# Data for films that contain niobium: locating a given work function

Which of 9 films that contain niobium has a work function of 2.821 eV, within 0.070 eV? To answer this, the work function is calculated for one candidate at a time with PBE in Quantum ESPRESSO. Earlier calculations provide the mean nearest-neighbour distance of every candidate, as listed in the following table.

```
candidate         crystal structure    film  mean nearest-neighbour distance (Å)
NbB(001)                       Cmcm   9.5 Å                               2.0725
Nb3VC2N2(11-20)               P-6m2   9.1 Å                               2.0470
Ta2NbRu3(110)                P4/mmm   8.7 Å                               2.6384
Ta2NbSi3Ge3(001)                 C2   6.7 Å                               2.6253
NbPdSi(001)                    Pnma   3.7 Å                               2.4760
TiNbP2(100)                    Imm2   9.9 Å                               2.4621
HfNbCN(110)                  P4/mmm  11.2 Å                               2.1940
Sr2TiNbO6(100)                 I4/m  11.3 Å                               2.0616
ZrTiNbN3(010)                  Imm2   4.4 Å                               2.1585
```

Earlier results for films that contain niobium show that those with a larger mean nearest-neighbour distance mostly have a larger work function. This trend, which holds for films that contain niobium, guides the choice of candidates.

The search starts with Ta2NbSi3Ge3(001), which gives 4.276 eV. Since the result exceeds the target, ZrTiNbN3(010) is chosen next for its smaller mean nearest-neighbour distance of 2.1585 Å. Its value is 2.730 eV. A linear estimate from the last two results places the target at a mean nearest-neighbour distance of about 2.1860 Å. The nearest remaining candidate is HfNbCN(110), at 2.1940 Å, which yields 3.180 eV. The search ends here without a result. By the rule applied and the data gathered, the mean nearest-neighbour distance of the wanted crystal ought to lie between 2.1585 Å and 2.1940 Å. No remaining candidate has a value in this window. The closest approach was 2.730 eV, for ZrTiNbN3(010).